For YTaS6 (Pm), we search for the share of S replaced by Se that gives a lattice parameter c of 9.3771 Å within 0.0040 Å, using r2SCAN+D3(BJ) in VASP 6.6.1. For this question, the data set offers runs at 0, 33.3, 50, 83.3 and 100 % and nowhere else.

The first run, at 33.3 %, gives 9.3696 Å. Since the value is too low and one run gives no direction, the next run goes to 0 %. It returns 9.1680 Å. Since the result moves away from the target, the next run goes to 50 %, on the other side. It gives 9.3790 Å. The result is close enough to the target, and no further run is needed.

The table below gives each run in the sequence in which it took place.

```
share replaced (%),c (Å)
33.3,9.3696
0,9.1680
50,9.3790
```